### The band gap across crystals that contain antimony and how to hit a target

To find which of 15 crystals that contain antimony has a band gap of 0.78 eV within 0.10 eV, we run PBE0 calculations in VASP, one candidate at a time. The geometries were taken from an earlier relaxation carried out with PBE.

Each candidate's mean atomic mass is known in advance, as the following table shows.

```
candidate,mean atomic mass (u)
NbSbO5 (Cc),42.09
TaAg2SbO6 (R-3),61.44
GaInSb2 (P-4m2),107.02
Al6SbAsP4 (Cm),40.21
AlGa2Sb3 (Cm),88.62
Al3InSb2P2 (Cm),62.65
CsSbF6 (R-3),46.08
Al2SbAs (P3m1),62.66
LiNbAgSbO6 (R3),42.55
Al3Ga3Sb2As4 (Cm),69.44
LiTiSnSbO6 (R3),39.13
Ca3SbN (Pm-3m),51.20
LiSn2SbO6 (R3),46.21
Ga6SbAsP4 (Cm),61.58
Na2BiSbSe4 (Imma),86.58
```

Looking at earlier results for crystals that contain antimony, a higher mean atomic mass usually comes with a smaller band gap. The search makes use of this.

Starting with LiTiSnSbO6, the calculation gives 3.53 eV.

That is too high, so we turn to a crystal with a higher mean atomic mass: Al2SbAs, whose mean atomic mass is 62.66 u. It gives 1.60 eV.

A straight line through the last two results puts the target at a mean atomic mass of about 72.66 u. Of the remaining candidates, Al3Ga3Sb2As4 (69.44 u) comes closest, and it gives 1.86 eV.

Against the rule of thumb, the result for Al3Ga3Sb2As4 moved away from the target, so the mean atomic mass is clearly not all that counts. The search continues. Since the result is above the target, the next candidate should have a higher mean atomic mass. We pick Na2BiSbSe4 (86.58 u), which gives 2.19 eV.

The outcome for Na2BiSbSe4 runs against the rule of thumb, so the mean atomic mass cannot be all that matters. We proceed with the remaining candidates. Since the result is above the target, the next candidate should have a higher mean atomic mass. We pick GaInSb2 (107.02 u), which gives 0.71 eV.

That settles it: this is the crystal the search set out to find.